For MoSiC2 (R3m), the biaxial strain in the (10-10) plane is sought at which the mean nearest-neighbour distance equals 1.941 Å to within 0.001 Å. The runs use PBE in CP2K 2026.2. Calculations can be done at -2.4, -1.2, 0, +1.2 and +2.4 % and at no other setting.

The first run, at +1.2 %, gives 1.944 Å. It is known that stretching a crystal usually moves its atoms apart. With the current value too high, the search continues at 0 %, which yields 1.937 Å. The neighbouring settings 0 % and +1.2 % give results on either side of 1.941 Å, but neither lies within the tolerance. The closer of the two is +1.2 %, with 1.944 Å. A straight line between the two results reaches 1.941 Å at about +0.7 %.